Among 10 crystals that contain silicon, we looked for one with a density of 6.71 g/cm³, allowing 0.09 g/cm³, and evaluated the candidates one by one with SevenNet-0+D3(BJ) in SevenNet. The candidates and their known mean atomic mass are as follows.

| candidate | mean atomic mass (u) |
|---|---|
| SiGeO4 (P2_1) | 27.5 |
| BaSi2O5 (C2/m) | 34.2 |
| SiC (R3m) | 20.0 |
| MgSiO3 (C2/m) | 20.1 |
| TiSiO4 (Cmmm) | 23.3 |
| Mg6SiGe2 (Immm) | 35.5 |
| SiO2 (C2) | 20.0 |
| HfSiGe2O8 (Immm) | 40.0 |
| Si2GeN4 (Cc) | 26.4 |
| Sc2ZnSiO6 (P2_1/c) | 27.9 |

Among crystals that contain silicon, a higher mean atomic mass has mostly gone with a higher density in earlier results, and this guides which candidate to try.

1. For SiC, the first candidate, the density is 3.24 g/cm³.
2. Too low, so a higher mean atomic mass was needed next. HfSiGe2O8, with a mean atomic mass of 40.0 u, yields 6.69 g/cm³.

This is within the tolerance, so the crystal sought has been found after two runs.